# Finding a target band gap among crystals of space group P-43m

The task: find, among 11 crystals of space group P-43m, one with a band gap of 4.13 eV, to within 0.20 eV. Each candidate is calculated separately with PBEsol in VASP 6.6.1.

From earlier calculations, the formation energy of each candidate is known:

| candidate | formation energy (eV/atom) |
|---|---|
| Ge7Sn | 0.0293 |
| GaIn3P4 | -0.2371 |
| MnInNiAu | -0.0139 |
| Mg3ZnS4 | -1.2522 |
| Mg3ZnSe4 | -1.0658 |
| Mg3ZnTe4 | -0.7029 |
| Na3LiBr4 | -1.5941 |
| Ti4CoIr3Sb4 | -0.7755 |
| Zn4Te3Se | -0.4508 |
| H4BrN | -0.6594 |
| Mg3SbAsP4 | -0.1238 |

In crystals of space group P-43m, formation energy and band gap mostly move in opposite directions: a higher formation energy goes with a smaller band gap. Earlier results show this, and we use it here. The first candidate is GaIn3P4. Its band gap comes out at 0.77 eV. Too low. We move to a lower formation energy and pick Mg3ZnS4, whose formation energy is -1.2522 eV/atom. This gives 2.86 eV. Below the target. Next candidate: Na3LiBr4, with a lower formation energy of -1.5941 eV/atom. Result: 4.21 eV. The result is within the tolerance of the target. We have found the crystal.